Search among crystals that contain titanium for a target formation energy

Which of 10 crystals that contain titanium has a formation energy of -0.5573 eV/atom, within 0.1000 eV/atom? The formation energy is calculated with PBE in CP2K 2026.2, one candidate at a time.

The table lists the volume per atom of every candidate, taken from earlier calculations.

```
candidate	structure	volume per atom (Å³)
HfTiPb2O6	Amm2	13.8
Zr2TiTaSi4	Pmm2	16.9
BaSrHfTiO6	Pmm2	13.7
Ti2MoCN2	Imm2	9.9
Ti2VCN2	I4/mmm	9.5
TiAlCoPt	Pmmm	13.9
ZrTi2NbSi8	Amm2	15.2
TiO2	C2/m	12.2
Ti2Ni2SiSn	Pmn2_1	15.2
HfTiO4	I4_1/amd	12.3
```

Earlier results for crystals that contain titanium show that those with a larger volume per atom mostly have a higher formation energy. This guides the choice of candidates.

The search starts with HfTiO4, which gives -3.2268 eV/atom. Since the value is below the target, the search moves to a larger volume per atom. Zr2TiTaSi4, at 16.9 Å³, yields -0.4489 eV/atom. The value is too high. The candidate ZrTi2NbSi8 has a smaller volume per atom, 15.2 Å³, and its result is -0.5327 eV/atom. With this result inside the tolerance, the crystal is identified and the search is complete after three runs.